### Searching crystals of space group Cm for a target Debye temperature

Here the question is which of 12 crystals of space group Cm gives a Debye temperature of 210.9 K. A deviation of 10.0 K is allowed. The Debye temperature is calculated candidate by candidate, using PET-MAD-S 1.6 in UPET.

The mean nearest-neighbour distance of every candidate is known from earlier calculations. Here they are.

```json
[
  {"candidate": "AlGa2SbN2", "mean nearest-neighbour distance (Å)": 2.0747},
  {"candidate": "Si6GeSn", "mean nearest-neighbour distance (Å)": 2.3879},
  {"candidate": "Zn3HgTe2Se2", "mean nearest-neighbour distance (Å)": 2.5637},
  {"candidate": "ScHfVW2Mo", "mean nearest-neighbour distance (Å)": 2.7979},
  {"candidate": "Hf4TaNb2C7", "mean nearest-neighbour distance (Å)": 2.2546},
  {"candidate": "Zn3HgTe3Se", "mean nearest-neighbour distance (Å)": 2.5938},
  {"candidate": "Hg4Te2SeS", "mean nearest-neighbour distance (Å)": 2.6680},
  {"candidate": "In3SbAsP", "mean nearest-neighbour distance (Å)": 2.6200},
  {"candidate": "Li4La4SiGe5", "mean nearest-neighbour distance (Å)": 2.7414},
  {"candidate": "Si3Ge5Sn4", "mean nearest-neighbour distance (Å)": 2.4793},
  {"candidate": "W4MoN5", "mean nearest-neighbour distance (Å)": 2.1658},
  {"candidate": "HfSi4C5", "mean nearest-neighbour distance (Å)": 1.9026}
]
```

Among crystals of space group Cm, a larger mean nearest-neighbour distance mostly goes with a lower Debye temperature. Earlier results show this. We use it to pick the next candidate.

The search begins with Hg4Te2SeS. The Debye temperature is 134.1 K.

That is too low. So the next crystal should have a smaller mean nearest-neighbour distance. The choice is Zn3HgTe2Se2, with a mean nearest-neighbour distance of 2.5637 Å. It gives 204.0 K.

The value lies within the tolerance. The crystal we wanted has been found.